# Searching crystals of space group P-3m1 for a given volume per atom

Problem: find a crystal among 13 crystals of space group P-3m1 with a volume per atom of 9.23 Å³, within 0.80 Å³. Method: calculate the volume per atom with PBE in the unnamed code, candidate by candidate.

For all candidates, the mean atomic mass is known in advance:

```
candidate	mean atomic mass (u)
SiP5	30.5
Y2TaN3	66.8
MgZn4O	50.3
Pt2Se3	125.4
Al2H3	11.4
In3O2	75.3
MgZr2H6	23.6
Ca3Cl2	38.2
TiMoSe4	76.6
Cd2As3	89.9
B2Cl3	25.6
Ga3F2	49.4
Lu2Se3	117.4
```

Among crystals of space group P-3m1, a higher mean atomic mass mostly goes with a larger volume per atom, according to earlier results. We use this to choose the next candidate.

For the first candidate, Y2TaN3, the calculation gives 13.02 Å³. The result is above the target. We therefore turn to a crystal with a lower mean atomic mass, namely Ga3F2 (49.4 u), and obtain 16.24 Å³. Contrary to expectation, the result for Ga3F2 lies further from the target. The mean atomic mass is only a rough guide, and we continue. To bring the value down, we pick a crystal whose mean atomic mass is lower: Al2H3, at 11.4 u. The result is 8.86 Å³. No further crystals need to be checked, since this one is within the tolerance of the target.